**Looking through crystals that contain copper for a given elastic constant C12**

The question is which of 10 crystals that contain copper has an elastic constant C12 of 201.93 GPa, within 5.00 GPa. I calculated the elastic constant C12 for one candidate at a time, with PBEsol in the unnamed code.

The mean nearest-neighbour distance of every candidate is already known from earlier calculations. I have listed them below.

| candidate | structure | mean nearest-neighbour distance (Å) |
|---|---|---|
| Y2CuO4 | I4/mmm | 2.091 |
| Al4CuW | I4/mmm | 2.580 |
| TiAl4Cu | I4/mmm | 2.621 |
| Ti3Cu2Mo | P-3m1 | 2.645 |
| Cu2ZnSnS4 | I-42m | 2.299 |
| Al4CuMo | I4/mmm | 2.573 |
| Ce2CuO4 | I4/mmm | 2.170 |
| Sc2CuO4 | I4/mmm | 1.994 |
| AlCuPd2 | I4/mmm | 2.611 |
| Al3Cu2Rh | P4/mmm | 2.564 |

Earlier results for crystals that contain copper show that those with a larger mean nearest-neighbour distance mostly have a lower elastic constant C12. I used that to choose among the candidates.

The search began with Cu2ZnSnS4. That gives 68.74 GPa. Too low, so I picked Sc2CuO4, whose mean nearest-neighbour distance is smaller at 1.994 Å. Its result is 218.26 GPa. A straight line through the last two results puts the target at a mean nearest-neighbour distance of about 2.027 Å. Y2CuO4 comes nearest among those left, at 2.091 Å. It gives 180.67 GPa. The short answer is that the search found nothing. In total it took three runs. Based on what we computed and on the search rule, the mean nearest-neighbour distance we need lies between 1.994 Å and 2.091 Å. I went through the candidates we had not tried yet. None of them has a mean nearest-neighbour distance in that range. The best we got was 218.26 GPa, for Sc2CuO4.